We search 10 crystals that contain potassium for a net spin moment per atom of 0.105 μB, within 0.020 μB. Each candidate is calculated in turn with PBE in Quantum ESPRESSO 7.5. The table below lists the volume per atom of each candidate from earlier calculations.

```json
[
  {"candidate": "K4PtMoF12 (R-3m)", "volume per atom (Å³)": 17.4},
  {"candidate": "KMnS2 (C2/c)", "volume per atom (Å³)": 24.8},
  {"candidate": "KCoF3 (cubic perovskite)", "volume per atom (Å³)": 13.8},
  {"candidate": "K2ReI6 (Fm-3m)", "volume per atom (Å³)": 42.4},
  {"candidate": "K4IrRuO6 (C2)", "volume per atom (Å³)": 14.4},
  {"candidate": "K2FeCuCl6 (P4/mmm)", "volume per atom (Å³)": 24.1},
  {"candidate": "K2FeCuBr6 (P4/mmm)", "volume per atom (Å³)": 28.7},
  {"candidate": "K3Co2Cl7 (I4/mmm)", "volume per atom (Å³)": 25.1},
  {"candidate": "KRuO4 (I4_1/a)", "volume per atom (Å³)": 18.0},
  {"candidate": "K2CoF4 (I4/mmm)", "volume per atom (Å³)": 16.0}
]
```

Earlier results for crystals that contain potassium show that those with a larger volume per atom mostly have a larger net spin moment per atom. This guides the choice. First candidate: K2FeCuCl6. Result: 0.447 μB. Too high. Next is KCoF3, whose volume per atom is smaller at 13.8 Å³. The result is 0.000 μB. The linear estimate for the volume per atom is about 16.2 Å³. K2CoF4 comes closest among the remaining candidates, at 16.0 Å³. Result: 0.000 μB. Too low. Next is KRuO4, whose volume per atom is larger at 18.0 Å³. The result is 0.167 μB. A straight line through the last two results puts the target at a volume per atom of about 17.3 Å³. Of those left, K4PtMoF12 is nearest, with 17.4 Å³. It gives 0.111 μB. This crystal matches the target. No further candidates are needed.